**Adjusting biaxial strain in the (10-10) plane to obtain a given strain normal to the plane for WS2 (R3m)**

The question taken up next concerns WS2 (R3m): which biaxial strain in the (10-10) plane gives it a strain normal to the plane of 0.455 %, to within 0.060 %? It is settled by calculations with PBE+D3(BJ) in the unnamed plane-wave code. Calculations are available at -2, -1, +1 and +2 % and at no other settings.

The search opens with a run at -2 %, which gives 0.586 %.

It is known that a crystal that is stretched in a plane usually gets thinner across it. Given a value that is too high, the search turns to -1 %, where the result is 0.286 %.

Both -2 % and -1 %, adjacent in the list of settings, give results on opposite sides of the target of 0.455 %, and neither is close enough. The nearer is -2 %, with 0.586 %. Interpolating linearly between them gives about -1.6 %.